Finding the pressure that gives BaSnO3 (cubic perovskite) a prescribed longitudinal speed of sound

For BaSnO3 (cubic perovskite), the longitudinal speed of sound depends on the pressure. The aim is to find the setting that gives 7.2 km/s within a tolerance of 0.1 km/s, and PBEsol calculations in VASP are used for this. Only a limited set of settings is available for the calculations, namely 0, 5, 10 and 20 GPa.

The search is begun at 0 GPa, where 6.2 km/s is found. The value from the first run, made at a limiting setting, is too low. The search is thus confined to one side, and 5 GPa is tried next, giving 6.5 km/s. A straight-line estimate from the last two runs gives approximately 16.7 GPa. The nearest possible setting, 20 GPa, is taken, and a value of 7.2 km/s results. The target of 7.2 km/s is thus met within the tolerance, and the search is complete after three runs.